Using LDA in VASP, we calculate the volume per atom of 10 crystals that contain vanadium one by one until a value of 14.99 Å³, within 0.20 Å³, is found.

The table below gives the mean atomic mass of each candidate, which is known beforehand.

```
candidate,structure,mean atomic mass (u)
HfV2RuS8,P2/m,53.16
VMoAs2,P3m1,74.18
ZrVSi,P4/nmm,56.75
HfNbV2O8,P2/m,41.77
VAlPb2O6,Amm2,58.83
TiVSi4,F222,35.19
TiVC2,P4/mmm,30.71
Ta2Nb3VN6,P3,64.63
TaVGe,P3m1,101.51
VMn2AuO4,Pmmm,52.72
```

The search is guided by a trend seen in earlier results for crystals that contain vanadium, namely that those with a higher mean atomic mass mostly also have a larger volume per atom.

The search opens with VAlPb2O6, which gives 11.19 Å³.

This is too low, so the next candidate should have a higher mean atomic mass. We take TaVGe, with a mean atomic mass of 101.51 u, and obtain 15.70 Å³.

We are above the target, so a crystal with a lower mean atomic mass comes next. For VMoAs2, with 74.18 u, the value is 14.99 Å³.

This value lies within the tolerance of the target, so this crystal is the one we were looking for.